The ionisation energy should be 4.290 eV, within 0.100 eV. Candidates: 13 films that contain yttrium, calculated in turn with HSE06@PBE in GPAW. The calculations used structures previously relaxed with PBE.

Each candidate's band gap is already known from earlier calculations, as listed below.

```
candidate         crystal structure                     film  band gap (eV)
LaLu2YO6(11-20)                   –    8 Å, Y at the surface            4.2
YBiO3(11-20)                   P3m1                    3.8 Å            4.7
YGa3O6(0001)                      –    9 Å, Y at the surface            2.9
YZnAsO(100)                  P4/nmm                    7.9 Å            1.6
YInB2N4(010)                     Cm                    5.8 Å            1.9
Y2Al2SeO5(11-20)                  –  11 Å, Se at the surface            3.9
YNbO4(110)                     C2/c                    9.6 Å            5.4
LiYNCl(11-20)                   R3m                    3.5 Å            2.8
KYS2(11-20)                    R-3m                    4.0 Å            4.1
Y2Si3N4O3(100)              P-42_1m                    7.6 Å            2.7
Y2Si2O7(110)                   C2/m                   10.8 Å            5.9
YAlGaN3(100)                   P2_1                    5.1 Å            2.5
Y2O3(0001)                     R-3c                    7.6 Å            4.1
```

In earlier results for films that contain yttrium, band gap and ionisation energy mostly rise together: a larger band gap goes with a higher ionisation energy. The next candidate is chosen on that basis. Starting with Y2O3(0001): 5.200 eV. To bring the value down, LiYNCl(11-20) is chosen for its smaller band gap (2.8 eV). Result: 4.364 eV. This crystal is the one that was looked for, and the search ends.